# Which biaxial strain in the (001) plane gives ZnCd2Se3 (I-4m2) the wanted density

I looked for the biaxial strain in the (001) plane that brings the density of ZnCd2Se3 (I-4m2) to 5.397 g/cm³, within 0.005 g/cm³, using r2SCAN in VASP and trying one setting after another. Runs are possible only at 0, +1, +2 and +3 %, so that is the set of settings to choose from.

I started at 0 % and got 5.459 g/cm³.

The value so far was too high, and since stretching a crystal usually lowers its density, the next setting had to lie on the side that corrects this. I chose +2 %, which gave 5.396 g/cm³. Since this lies within the tolerance, the search was complete after two runs.